### A crystal with a chosen effective hole mass among crystals that contain nitrogen

Among 9 crystals that contain nitrogen, one with an effective hole mass of 0.92 mₑ is sought. The tolerance is 0.04 mₑ. Candidates are calculated one after the other with PBE in Quantum ESPRESSO.

For each candidate, the minimum direct gap is known from previous calculations. The table collects these values.

```
candidate,minimum direct gap (eV)
Sc2Al3BN6 (P3m1),2.24
Si2PbN4 (Cc),0.97
Sc3GaInN5 (R3m),1.76
V3Bi3N8 (Pm),0.79
TaCuN2 (R-3m),0.81
AlGa2In2N5 (C222_1),0.72
ScBN2 (P3m1),2.14
InAlN2 (Cm),1.09
Sc5InN6 (R32),1.98
```

The candidates are crystals that contain nitrogen. For such crystals that contain nitrogen, earlier results link a larger minimum direct gap with a larger effective hole mass in most cases. The choice relies on this link.

1. A first calculation for TaCuN2 gives 0.34 mₑ.
2. Too low. The next pick is Sc5InN6, whose minimum direct gap is larger, at 1.98 eV. The result is 0.58 mₑ.
3. The value falls short. A larger minimum direct gap should help. Sc2Al3BN6 has 2.24 eV and gives 1.40 mₑ.
4. A straight line through the last two results puts the target at a minimum direct gap of about 2.09 eV. Of the remaining candidates, ScBN2 comes nearest, at 2.14 eV. It gives 1.14 mₑ.

In total, four runs were made. None produced the wanted crystal. Judging by the results and the guiding rule, the minimum direct gap sought lies between 1.98 eV and 2.14 eV. No remaining candidate has a minimum direct gap in that span. The closest value, 1.14 mₑ, belongs to ScBN2.